Using PET-OMat-S in UPET 0.3.1, runs at several settings of the strain along [010] under uniaxial stress are made until the mean nearest-neighbour distance of Zn6TeSe3S2 (Cm) lies within 0.0005 Å of 2.4285 Å. Calculations are available only at -3.6, -2.4, -1.2 and 0 %.

The search begins at -2.4 %, with a result of 2.4251 Å.

It is known that stretching a crystal usually moves its atoms apart. With the value so far too low, the search moves to -1.2 %, which yields 2.4285 Å.

The target value 2.4285 Å is reached within the tolerance, which ends the search.